Finding the biaxial strain in the (11-20) plane that gives B2SbAs (R3m) a chosen volume per atom

For B2SbAs (R3m), the volume per atom should reach 15.78 Å³, within 0.06 Å³. The task is to find the biaxial strain in the (11-20) plane at which this happens. Each run is a PBEsol calculation in VASP 6.6.1. We were limited to runs at 0, +1.5, +3 and +4.5 %.

The search begins at +3 %. Here the result is 16.61 Å³. So far the result is too high. Since stretching a crystal usually gives it more volume, the next setting should be 0 %. The run with 0 % gives 15.79 Å³. This is within the tolerance. The search is complete.